This search concerns CsGeI2Br (Pmmm). We want the pressure at which its minimum direct gap is 1.843 eV, within 0.009 eV. All runs use PBE in ABINIT 10.8.3. You can run the calculation at 0, 0.5, 1 and 2 GPa, but at no other setting.

First we calculate at 1 GPa. This gives 1.794 eV.
The result is below the target. To find the direction, we run at 0 GPa. This gives 1.884 eV.
A linear estimate from the last two runs gives about 0.46 GPa. The nearest setting available is 0.5 GPa. There we get 1.841 eV.
This is within the tolerance, so the search ends.

The following table gives each run from the steps above, in the order they were made.

```
pressure (GPa),minimum direct gap (eV)
1,1.794
0,1.884
0.5,1.841
```